The question is at which biaxial strain in the (001) plane the minimum direct gap of GeO2 (rutile) reaches 3.08 eV, within 0.01 eV. I answered it with HSE06 calculations in PySCF. The geometries come from a prior relaxation with PBEsol. We can only run the calculations at -1, -0.5, 0, +0.5 and +1 %.

I started at 0 %, which gives 3.18 eV. That is too high, and one run does not show which way to go, so the second run is at -1 %. It gives 3.29 eV.

A straight line through the last two runs reaches the target at about +0.91 %. The nearest available setting is +1 %, which gives 3.08 eV. This lies within the tolerance of the target, which ends the search.